Which shear strain between [11-20] and [1-100] brings the band gap of LuSiO (R-3m) to 0.59 eV, give or take 0.01 eV? The calculations below, done with WC in SIESTA, settle it. Runs were only possible at 0, +1.12, +2.25 and +3.38 %, so the answer is limited to those points.

First try: 0 %, which gives 0.62 eV. With the first run at the end of the range already too high, the search could only move one way. Running +1.12 % gave 0.59 eV. Close enough: the result is within tolerance, and two runs were needed in total.